## Tuning the mean nearest-neighbour distance of ZrMoS4 (Cmmm) by pressure

We seek the pressure that brings the mean nearest-neighbour distance of ZrMoS4 (Cmmm) to 2.392 Å. The tolerance is 0.001 Å. Calculations use PET-OMAD-S in UPET. Calculations are available only at 0, 1, 2 and 3 GPa.

At 0 GPa, the result is 2.405 Å. The value so far is too high. Since pressure usually brings the atoms closer together, the next run uses 1 GPa. It gives 2.398 Å. The last two runs suggest, by a straight line, about 1.9 GPa. The closest setting we can use is 2 GPa. It yields 2.392 Å. It matches the target of 2.392 Å within the tolerance. No further runs are needed.